Screening crystals that contain phosphorus for a chosen density of states near the Fermi level

Among 8 crystals that contain phosphorus, one with a density of states near the Fermi level of 0.176 states/eV per atom, within 0.020 states/eV per atom, is sought. Candidates are calculated one at a time with PBEsol in the unnamed code. For each candidate the mean nearest-neighbour distance is known from earlier calculations and appears in the following table.

| candidate | mean nearest-neighbour distance (Å) |
|---|---|
| CuSiP2 (I-42d) | 2.242 |
| InP (WC type) | 2.767 |
| In4PN3 (P3m1) | 2.203 |
| B4PN3 (P3m1) | 1.606 |
| GaP (NiAs type) | 2.554 |
| TaP (rock salt) | 2.506 |
| HfCu2P2 (P-3m1) | 2.348 |
| In2BAsP2 (Cm) | 2.198 |

In crystals that contain phosphorus, as earlier results show, the density of states near the Fermi level mostly rises with the mean nearest-neighbour distance, being higher where the mean nearest-neighbour distance is larger, and the choice follows this.

First, In2BAsP2 is calculated, giving 0.037 states/eV per atom.

Since the result is too low, HfCu2P2 is taken next, with its larger mean nearest-neighbour distance of 2.348 Å. It gives 0.131 states/eV per atom.

The last two results, joined by a straight line, point to a mean nearest-neighbour distance of about 2.420 Å. Of the remaining crystals, TaP, with 2.506 Å, is closest and gives 0.667 states/eV per atom.

The results so far, together with the rule that guided the search, place the mean nearest-neighbour distance of the wanted crystal between 2.348 Å and 2.506 Å, yet no untried candidate falls in that interval. The closest result, 0.131 states/eV per atom, belongs to HfCu2P2, and the search ends here after three runs.